Using PBE in GPAW 26.7.0, I looked for the biaxial strain in the (010) plane at which the density of ZrTa2Si6 (C222) equals 7.506 g/cm³ to within 0.010 g/cm³. I could only run the calculations at -2.4, -1.6, -0.8 and 0 %, so the answer has to come from those settings.

The first calculation, at -1.6 %, comes out at 7.702 g/cm³. So far the value was too high. It is well established that stretching a crystal usually lowers its density, so the next setting to try was 0 %, and it gave 7.504 g/cm³.

That is close enough to the target of 7.506 g/cm³, so the search ends after two runs. If I interpolate between my runs, the value should be exactly 7.506 g/cm³ near -0.016 %.